Matching the lattice parameter c of ScRu (CsCl type) to a target through the share of Sc replaced by Al

Using UPET and PET-MAD-S 1.6, we sought the share of Sc replaced by Al at which the lattice parameter c of ScRu (CsCl type) comes to 5.1710 Å, with a tolerance of 0.0200 Å. Runs are available only at 0, 33.3, 66.7 and 100 %.

At 66.7 %, the starting value is 5.3189 Å. Since the value is too high and one run leaves the direction open, we test 33.3 % and get 5.4280 Å. Wrong direction, so we switch to 100 % on the other side and obtain 5.1633 Å. This lies close enough to the target of 5.1710 Å, and the search is complete after three runs.